## Required biaxial strain in the (001) plane for a given density of Ti5Se4 (I4/m)

Goal: find the biaxial strain in the (001) plane that brings the density of Ti5Se4 (I4/m) to 5.55 g/cm³ within 0.01 g/cm³, using PET-MAD-S 1.6 calculations in UPET. For this check, calculations are possible at -1.5, -0.75, 0, +0.75 and +1.5 % only, and I cannot add intermediate settings.

Starting point: 0 %, with a result of 5.63 g/cm³. It is known that stretching a crystal usually lowers its density. The value I have is too high, so I stepped to +0.75 % on the appropriate side and obtained 5.57 g/cm³.

Closer, but still short of the target. Going further, to +1.5 %, gives 5.51 g/cm³. I found no setting that works. +0.75 % and +1.5 % are adjacent settings whose results bracket 5.55 g/cm³, yet both miss it by more than the tolerance. The nearer one is +0.75 %, at 5.57 g/cm³. Linear interpolation puts the target at roughly +1.00 %.